## Finding a target band gap among crystals that contain nitrogen

The task was to find a crystal with a band gap of 5.6 eV, within 0.2 eV, among 15 crystals that contain nitrogen. Calculations used r2SCAN in the unnamed code, one crystal after another.

We started from earlier results. The table gives the volume per atom for each candidate.

| candidate | volume per atom (Å³) |
|---|---|
| GaN (P6_3mc) | 11.4 |
| Mg3MoN4 (Pmn2_1) | 12.8 |
| H4CN2O (P-42_1m) | 9.1 |
| ZrN2 (I4_1/amd) | 15.4 |
| P3N5 (C2/c) | 12.3 |
| GdN (CsCl type) | 13.8 |
| YAl3N4 (Imm2) | 11.6 |
| La3GaN4 (Pm) | 19.0 |
| La3AlN4 (Pm) | 18.6 |
| AlN (rock salt) | 8.2 |
| LuAlN2 (R-3m) | 10.8 |
| GaN (wurtzite) | 11.4 |
| Si3N4 (Fd-3m) | 8.2 |
| GaInN2 (Cm) | 13.4 |
| Al2BN3 (P3m1) | 9.0 |

We relied on a trend seen in crystals that contain nitrogen. Where the volume per atom was larger, the band gap was mostly smaller. The next candidate was picked on that basis.

First came GdN. Its band gap was 0.0 eV. Too low. The next candidate needed a smaller volume per atom. AlN had 8.2 Å³ and gave 5.5 eV. The crystal matched the target. We stopped here.